### Identification of a crystal with the required Young's modulus among crystals of space group Cm that contain lead

From 8 crystals of space group Cm that contain lead, a crystal with a Young's modulus of 70 GPa, within 1 GPa, is to be found. Candidates are calculated singly with PET-OMAD-S in UPET 0.3.1. From previous calculations, the volume per atom is available for each candidate. These values are given below.

```
candidate	volume per atom (Å³)
SnPb4Te2Se3	29.91
Pd8Ge4SnPb3	18.00
Ge7Sn3Pb2	28.55
Si2Ge2PbC	19.34
Sn5Pb5Te4S6	27.88
Mg2ZnPbTe4	32.32
CdPbSe2	25.20
SiSnPb	31.05
```

For crystals of space group Cm that contain lead, earlier calculations indicate that the Young's modulus is mostly lower where the volume per atom is larger. Candidates are selected with this in mind.

A Young's modulus of 61 GPa is obtained for CdPbSe2, the first candidate. Since the value is too low, Si2Ge2PbC is calculated next for its smaller volume per atom of 19.34 Å³. The result is 67 GPa. The result is too low. Pd8Ge4SnPb3, whose volume per atom is smaller at 18.00 Å³, follows and gives 91 GPa. No crystal meeting the target of 70 GPa was found. The results and the search rule place the required volume per atom in the interval from 18.00 Å³ to 19.34 Å³, and this interval is not reached by any candidate not yet computed. The result closest to it was that of Si2Ge2PbC, with 67 GPa.